# Selecting one of the films that contain zinc by its band gap

The question here is which of 9 films that contain zinc has a band gap of 0.6 eV, to within 0.1 eV. I calculated the band gap of the candidates one after another with PBEsol, using the unnamed code.

The following table gives the previously calculated mean nearest-neighbour distance for each candidate.

| candidate | crystal structure | film | mean nearest-neighbour distance (Å) |
|---|---|---|---|
| Zn2CdHg3Se3S3(10-10) | P31m | 18.5 Å | 2.42 |
| Zn3Hg2S5(11-20) | R3m | 3.9 Å | 2.30 |
| MgZn4Te5(11-20) | R3m | 4.3 Å | 2.58 |
| TaZn2N3(100) | Cmc2_1 | 9.7 Å | 1.93 |
| ZnSnTeSe(11-20) | R3m | 10.2 Å | 2.55 |
| TiZnO3(0001) | R-3 | 18.4 Å | 1.89 |
| Sr2ZnAsP(100) | Cmc2_1 | 8.4 Å | 2.60 |
| ZnAl5Pd6(110) | – | 10 Å, Zn at the surface | 2.51 |
| ZnSiSb2(11-20) | R3m | 6.4 Å | 2.55 |

Earlier results for films that contain zinc show that those with a larger mean nearest-neighbour distance mostly have a smaller band gap. I used this trend to guide the choice of candidates.

The first candidate was ZnSiSb2(11-20), for which I obtained a band gap of 0.0 eV.

With the result too low, I selected Zn2CdHg3Se3S3(10-10), which has a smaller mean nearest-neighbour distance of 2.42 Å. It yielded 0.7 eV.

This matches the target of 0.6 eV within the tolerance, so the search ended here after two runs.